## Finding the right strain along [010] under uniaxial stress for a chosen volume per atom in OsP2 (Pnnm)

At which strain along [010] under uniaxial stress does the volume per atom of OsP2 (Pnnm) reach 14.87 Å³, within 0.01 Å³? Calculations with PBE in CP2K can answer this. Runs were possible at a fixed set of settings only. These were -0.8, 0, +0.8 and +1.6 %.

At 0 %, the calculation gives 14.95 Å³.

It is known that stretching a crystal usually gives it more volume. With the value too high, the search turns to -0.8 %. The result there is 14.87 Å³.

The result at -0.8 %, 14.87 Å³, is within range of 14.87 Å³. So -0.8 % is the answer, after two runs.